At which pressure does the lattice parameter a of Nb3V2N5 (R-3m) reach 3.0293 Å, within 0.0010 Å? We answer this with PBE calculations in CP2K 2026.2. The available settings are 0, 2, 4 and 6 GPa. No other settings can be run.

At 0 GPa, the first run gives 3.0492 Å. So far the value is too high. We know that pressure usually shortens the lattice parameters. The search therefore moves to 4 GPa and obtains 3.0359 Å. Drawing a straight line through the last two results gives about 6.0 GPa. At 6 GPa, the nearest setting, the result is 3.0296 Å. The target is met within the tolerance, and the search is complete.

Runs, in the order they were made:

\begin{tabular}{lr}
\hline
pressure (GPa) & a (Å) \\
\hline
0 & 3.0492 \\
4 & 3.0359 \\
6 & 3.0296 \\
\hline
\end{tabular}